### GaAlN2 (P3m1): biaxial strain in the (0001) plane needed for a given band gap

For GaAlN2 (P3m1), the question is which biaxial strain in the (0001) plane gives a band gap of 2.26 eV within 0.01 eV. Each run is a PBE calculation in Quantum ESPRESSO. Calculations are available only at -1, 0, +1 and +2 %.

First run: -1 %, giving 2.33 eV.

A value above the target at the end of the range leaves only one direction open. The run with +1 % comes next and gives 2.26 eV. This value is close enough to 2.26 eV, so no further runs are needed. Total: two runs.